### Finding a match in band gap among crystals of three elements

Among 12 crystals of three elements, I looked for one with a band gap of 3.36 eV, give or take 0.10 eV. Each candidate was calculated separately with MGGAC in VASP 6.6.1. Structural relaxation was done separately, with r2SCAN+D3(BJ), before any of these values were calculated.

The mean atomic mass is already known for every candidate:

| candidate | structure | mean atomic mass (u) |
|---|---|---|
| H8Se3C16 | P2_12_12_1 | 16 |
| ZrSeS | P2/m | 67 |
| Sb2Te2Se | P-1 | 116 |
| SiSeS | P2/m | 46 |
| ZrSeS | P6_3mc | 67 |
| ZrSiS4 | P2/m | 41 |
| Te3H8C16 | P2_12_12_1 | 22 |
| GeSeS | P2/m | 61 |
| TaMoS4 | P-6m2 | 68 |
| BPS4 | I222 | 28 |
| InPS4 | I222 | 46 |
| AlPS4 | I222 | 31 |

Looking at earlier results for crystals of three elements, those with a higher mean atomic mass tend to have a smaller band gap. I used that to pick candidates.

InPS4 comes first, at 2.91 eV.

That's below the target. Next is AlPS4, whose mean atomic mass is lower at 31 u, and it gives 3.32 eV.

It's within the tolerance, so this is the one. Total: two runs.